### How the minimum direct gap of KLiSe (P4/nmm) depends on pressure

The target is a minimum direct gap of 4.6 eV for KLiSe (P4/nmm), within 0.1 eV. I varied the pressure and calculated each setting with PBE0@PBE in GPAW 26.7.0. I took structures that had already been relaxed with PBEsol. Any run would have to use one of 0, 1.5, 3 and 4.5 GPa.

The first run, at 0 GPa, gives 4.3 eV.
Since the first run already used a setting at the end of the range, there was nowhere to go but back. Its value had been too low. I moved to 3 GPa. That run gives 4.8 eV.
Drawing a straight line through the last two points puts the target near 1.8 GPa. The nearest setting I can use is 1.5 GPa. It gives 4.6 eV.
That is within the tolerance, so the search stops here.